### Band gap of GeSnO4 (Cmmm) as a function of strain along [100] under uniaxial stress

At which strain along [100] under uniaxial stress does the band gap of GeSnO4 (Cmmm) reach 0.546 eV, within 0.004 eV? We answer this with calculations using PBE in VASP. For this question, the set of allowed settings is fixed: 0, +0.5, +1 and +1.5 %.

The first run, at 0 %, gives 0.628 eV. The result of the first run, made at the edge of the range of settings, was above the target. This leaves settings on one side only. Of these, +1 % is run next, with the result 0.571 eV. The linear estimate from the last two runs is about +1.44 %. At +1.5 %, the nearest available setting, the result is 0.544 eV. This is within the tolerance, so the search ends.

The following table summarizes every run above, listed in the sequence in which it was done.

| strain (%) | band gap (eV) |
|---|---|
| 0 | 0.628 |
| 1 | 0.571 |
| 1.5 | 0.544 |